Adjusting the biaxial strain in the (001) plane to set the volume per atom of Y2C3 (I-43d)

In this section, the biaxial strain in the (001) plane was sought at which the volume per atom of Y2C3 (I-43d) reached 14.272 Å³ to within 0.020 Å³. The runs were made with SevenNet-0 in SevenNet. Only the settings 0, +0.75, +1.5 and +2.25 % were open to calculation.

At +1.5 %, the first calculation yielded 14.410 Å³.

So far the result had been too high. It is known that stretching a crystal usually gives it more volume. The search therefore moved to 0 %, and this gave 14.125 Å³.

A linear estimate from the last two runs placed the target near +0.77 %. The run was made at the nearest available setting, +0.75 %, and gave 14.269 Å³.

The result was therefore close enough to the target of 14.272 Å³, and no further runs were made.